This search looked for the share of S replaced by Te that brought the lattice parameter b of MoSeS (single layer) to 5.676 Å, with a tolerance of 0.020 Å, using Stillinger-Weber in LAMMPS 22 Jul 2025. The set of settings at which runs could be made was restricted to 0, 25, 50, 75 and 100 %.

The first run, at 50 %, gave 5.778 Å. Being too high, the first result alone did not indicate which way to move. A second run at 0 % gave 5.563 Å. From the last two runs, a linear estimate placed the target near 26 %. The nearest available setting, 25 %, gave 5.667 Å. With the result within the tolerance around the target of 5.676 Å, the search was complete after three runs.